The aim of this search is to find which of 15 crystals that contain bromine has a minimum direct gap of 4.1 eV, within 0.2 eV. The minimum direct gap is calculated for one candidate at a time with HSE06@PBE in GPAW. All calculations start from structures that had previously been relaxed with LDA. The known values of mean atomic mass for the candidates are collected in the table below.

```
candidate,structure,mean atomic mass (u)
Na4BrCl3,Pmmm,35
CsPb2Br5,I4/mcm,118
Na4Br2O,I4/mmm,38
K2SeBr6,Fm-3m,71
In2IBr,Cm,109
RbBr,CsCl type,83
K2PtBr6,Fm-3m,84
Cs2CdPbBr6,Pmm2,106
Y2BrNF2,P-6m2,52
Ag2BrCl,R-3m,83
CsPbBr3,cubic perovskite,116
BiSeBr,Pnma,123
Na2BrCl,R-3m,40
NaYAsBr,R3m,67
K4BrCl3,Pmmm,43
```

Earlier results for crystals that contain bromine show that those with a higher mean atomic mass mostly have a smaller minimum direct gap, and this guides the choice of candidates.

The search started from CsPbBr3, for which the calculated minimum direct gap is 1.9 eV. As the value is too low, the search moved to a lower mean atomic mass, taking K2SeBr6 (71 u). The outcome was 2.9 eV. The last result is too low, so a crystal with a lower mean atomic mass was taken next: K4BrCl3, with a mean atomic mass of 43 u. It gave 6.0 eV. Joining the last two results by a straight line gives a mean atomic mass of about 60 u for the target. Among those left, NaYAsBr (67 u) is nearest, and its result was 2.9 eV. A linear estimate from the last two results suggests a mean atomic mass of roughly 58 u. The closest remaining candidate is Y2BrNF2, with 52 u, whose calculation yielded 4.1 eV. This identifies the crystal sought, and no further candidates need to be examined.